Tuning the volume per atom of GaN (wurtzite) by uniaxial strain along z

For GaN (wurtzite), at which uniaxial strain along z does the volume per atom come to 10.86 Å³ within 0.02 Å³? This is settled by LDA calculations in the unnamed code. Runs can only be done at -3, -2.4, -1.8, -1.2, -0.6 and 0 %. Nothing in between is available.

A first calculation at 0 % comes out at 11.05 Å³. Because stretching a crystal usually gives it more volume, and the current value is too high, −1.8 % is the setting to try next. It gives 10.85 Å³. That is near enough to 10.86 Å³. Search finished after two runs. An interpolation between the runs suggests that 10.86 Å³ itself would come at roughly −1.710 %.